# Solution sheet: biaxial strain in the plane normal to [001] and the volume per atom of SnSe (GeS type)

For SnSe (GeS type), the volume per atom should be 27.18 Å³, within 0.01 Å³. Which biaxial strain in the plane normal to [001] gives this? r2SCAN+rVV10 calculations in the unnamed plane-wave code are used to find out. The available settings are -0.25, 0, +1.05 and +4.24 %, and no others.

Start at 0 %. The result is 27.20 Å³. So far the value is too high. Since stretching a crystal usually gives it more volume, we move to -0.25 %. The result is 27.15 Å³. No setting meets the target. The settings -0.25 % and 0 % are neighbours, and 27.18 Å³ lies between their results. Neither is close enough. The nearest is 0 %, which gives 27.20 Å³. Linear interpolation puts the target at about -0.10 %.